The question here is the biaxial strain in the (100) plane at which MgGeN2 (Pna2_1) attains a volume per atom of 12.52 Å³, within 0.03 Å³, and it is answered by calculations with optB88-vdW in VASP. Runs could be performed at 0, +1, +2 and +3 % and at no other settings.

The search begins at +2 %, which gives 12.46 Å³.

The value so far was too low. Since stretching a crystal usually gives it more volume, the next run moved to +3 %, which gave 12.62 Å³.

No setting met the target. The neighbouring settings +2 % and +3 % bracket the target of 12.52 Å³, but neither result falls within the tolerance. The closer of the two is +2 %, with 12.46 Å³, and a straight line between the two results reaches the target at about +2.4 %.